## Selecting among crystals that contain zinc by mean nearest-neighbour distance

The search covers 14 crystals that contain zinc for a mean nearest-neighbour distance of 2.602 Å ± 0.040 Å. Each candidate is calculated separately with PET-OMat-S in UPET.

The table gives the known mean atomic mass of every candidate.

```
candidate     structure  mean atomic mass (u)
NaZnHCl2           Pmmm                    32
Mg4Zn3CdTe8         R3m                    89
Mn3Zn4Cu          Im-3m                    61
ZnCo2S4          spinel                    44
Cu2ZnSnS4           I-4                    55
La2ZnAu          P4/mmm                   135
ZnSnH6             Imma                    24
Mn2ZnAu          P4/mmm                    93
MgZnCd2S4           I-4                    55
Zn8Cd2TeSeS8         Pm                    61
ZnCN2             I-42d                    26
ZnCdTe2             R3m                   108
MnZnNiO4           Imma                    35
LaMg2Zn2         I4/mmm                    64
```

For crystals that contain zinc, earlier results link a higher mean atomic mass to a larger mean nearest-neighbour distance in most cases. This trend guides which candidate comes next.

1. The search starts with Mn2ZnAu: mean nearest-neighbour distance is 2.691 Å.
2. The value is too high. Mg4Zn3CdTe8, whose mean atomic mass is lower at 89 u, gives 2.734 Å.
3. Mg4Zn3CdTe8 does not follow the rule of thumb. Its result moved away from the target, so mean atomic mass alone does not decide. To bring the value down, LaMg2Zn2 (mean atomic mass 64 u, so lower) is tried: 2.827 Å.
4. LaMg2Zn2 shifted the value the wrong way. Mean atomic mass does not account for everything here. To bring the value down, ZnCo2S4 (mean atomic mass 44 u, so lower) is tried: 2.277 Å.
5. The value is too low. Mn3Zn4Cu, whose mean atomic mass is higher at 61 u, gives 2.599 Å.

The result lies within the tolerance, so the search stops at this crystal.